Search among crystals of space group R3m for a target volume per atom

Which of 12 crystals of space group R3m has a volume per atom of 32.9 Å³, within 0.7 Å³? The volume per atom is calculated with r2SCAN in the unnamed plane-wave code, one candidate at a time.

For all candidates the mean atomic mass is known in advance, as listed here.

<table>
<tr><th>candidate</th><th>mean atomic mass (u)</th></tr>
<tr><td>HgSiSnO</td><td>90.85</td></tr>
<tr><td>Al5Sb4As</td><td>69.69</td></tr>
<tr><td>Ta3AlRu8</td><td>114.87</td></tr>
<tr><td>V2GaC</td><td>45.90</td></tr>
<tr><td>Ti2SiN</td><td>34.46</td></tr>
<tr><td>TiNb4CN4</td><td>48.75</td></tr>
<tr><td>ScSbO3</td><td>42.94</td></tr>
<tr><td>Ge4TeSe3</td><td>81.88</td></tr>
<tr><td>Sr2ZnPt</td><td>108.93</td></tr>
<tr><td>SnGeSiC</td><td>57.86</td></tr>
<tr><td>In5SbAs3P</td><td>95.16</td></tr>
<tr><td>Cu3AgSO</td><td>57.76</td></tr>
</table>

For crystals of space group R3m, previous results indicate that the volume per atom is mostly larger where the mean atomic mass is higher. Candidates are chosen accordingly. First, SnGeSiC is calculated, giving 18.5 Å³. The value lies below the target. The next candidate has a higher mean atomic mass: Sr2ZnPt, at 108.93 u, which gives 33.2 Å³. This lies within the tolerance of the target, and the crystal is the one looked for. The search ends after two runs.